I sought, among 13 crystals that contain niobium, a crystal with a shear modulus of 50.6 GPa within 4.0 GPa. The shear modulus was computed with PET-OMAD-S in UPET 0.3.1, one candidate at a time.

The following table summarises the formation energy of each candidate, taken from calculations carried out earlier.

| candidate | structure | formation energy (eV/atom) |
|---|---|---|
| NbMo | Imm2 | -0.08 |
| TiNbAlC | P-6m2 | -0.69 |
| NbAl2Ru3 | P4/mmm | -0.60 |
| Ta3NbC4 | I4/mmm | -0.68 |
| Hf2Nb2CN3 | P4mm | -1.44 |
| YNbV5Sn6 | Cmm2 | -0.30 |
| Zr5Nb2N7 | C2/m | -1.74 |
| NbCu | P4/mmm | 0.08 |
| ScNbGe4 | F222 | -0.48 |
| NbVC2 | Fd-3m | -0.53 |
| Ti4TaNbRu6 | Amm2 | -0.59 |
| Nb4SeS3 | P-6m2 | -0.99 |
| NbSnC2 | R3m | 0.54 |

For crystals that contain niobium, previous results indicate that the shear modulus is mostly lower when the formation energy is higher. This tells me which candidate to take next.

1. The first candidate is NbVC2, with a shear modulus of 155.9 GPa.
2. As the value is too high, I went on to NbSnC2, whose formation energy of 0.54 eV/atom is higher. The calculation gives 47.9 GPa.

This crystal is the one sought, and two runs were enough to find it.